The question is which of 10 crystals of three elements has a density of 3.01 g/cm³, within 0.10 g/cm³. The density is calculated with PBE+D3(BJ) in VASP, one candidate at a time. Below is the mean atomic mass of each candidate, which is already known.

```
candidate  structure  mean atomic mass (u)
InTlAs2        P-4m2                   117
ZnSn5O6         Pmm2                    63
Mg2SbI           R3m                    74
As4Se3S3          Cm                    63
Ta3VSe8         P3m1                   102
B3SbN4          Imm2                    26
ZrTiS4          P3m1                    45
CaMg2N2        P-3m1                    23
ScBiO3          Pmm2                    60
HgSe3N          C2/m                    90
```

Among crystals of three elements, a higher mean atomic mass has mostly gone with a higher density in earlier results. That guided the choice here. For Ta3VSe8, the first candidate, the result is 8.27 g/cm³. The value is too high, so a lower mean atomic mass is needed. CaMg2N2, at 23 u, gives 3.00 g/cm³. This is the crystal I was looking for, so the search ends here.